The biaxial strain in the (0001) plane that gives SrLiSn (P6_3/mmc) a chosen mean nearest-neighbour distance

At which biaxial strain in the (0001) plane does the mean nearest-neighbour distance of SrLiSn (P6_3/mmc) reach 3.158 Å? A deviation of 0.002 Å is allowed. The runs use MACE-MPA-0 in MACE. The settings at which a calculation may be performed are restricted to 0, +0.5, +1 and +1.5 %.

Start at 0 %. The result is 3.131 Å.

So far the result was too low. It is known that stretching a crystal usually moves its atoms apart. That pointed to +1 % as the next setting. The run gave 3.159 Å.

The value is close enough to the target. No further runs are needed.